### Searching among crystals of two elements for a target band gap

Among 10 crystals of two elements, the aim is to find one with a band gap of 4.1 eV, within 0.3 eV, calculating one candidate at a time with TASK in VASP 6.6.1. Relaxed structures were taken from a prior step with HSE06+D3.

Already known for all candidates, the mean atomic mass is collected in the table below.

```
candidate  structure  mean atomic mass (u)
SnS2            R-3m                  60.9
N2O             Pnma                  14.7
PtS2       CdI2 type                  86.4
CO              Pnma                  14.0
AsSe2             C2                  77.6
PbF4            C2/c                  56.6
CO2         P4_2/mnm                  14.7
SO2             Aea2                  21.4
CS2           rutile                  25.4
CO2           rutile                  14.7
```

The choice of the next candidate draws on earlier results for crystals of two elements: there, a higher mean atomic mass mostly accompanies a smaller band gap.

For PbF4, the first candidate, the band gap comes out as 2.0 eV.

With the value too low, CS2 follows, having a lower mean atomic mass of 25.4 u. It gives 3.9 eV.

With this result inside the tolerance, the search among crystals ends after two runs.